**Search over biaxial strain in the (0001) plane for a target volume per atom in MgCdGeSnO6 (R3)**

At which biaxial strain in the (0001) plane does the volume per atom of MgCdGeSnO6 (R3) come to 10.98 Å³, within 0.04 Å³? Calculations with vdW-DF-cx in SIESTA are used to answer this. Only the settings -3, -1.5, 0, +1.5 and +3 % were available for the runs.

The first run, at 0 %, gives 11.36 Å³.

The value so far is too high. Since stretching a crystal usually gives it more volume, the next setting is -1.5 %, which gives 11.17 Å³.

Linear estimation from the last two runs gives about -3.0 %. At -3 %, the closest setting available, the result is 10.98 Å³.

Here the target of 10.98 Å³ is met within the tolerance, after three runs in total.